## Tuning the mean nearest-neighbour distance of CrAg6GeS8 (Pm) by biaxial strain in the (010) plane

At which biaxial strain in the (010) plane does the mean nearest-neighbour distance of CrAg6GeS8 (Pm) reach 2.272 Å, within 0.001 Å? This is answered here by calculations with PET-OMAD-S in UPET. For reference, the available settings are -2, -1, 0, +1 and +2 %, and no others.

We begin at 0 %, which gives 2.277 Å.

It is known that stretching a crystal usually moves its atoms apart. With the current value too high, the next setting to try is -1 %, which yields 2.272 Å. With this, the target of 2.272 Å is reached within the tolerance, and no further runs are needed.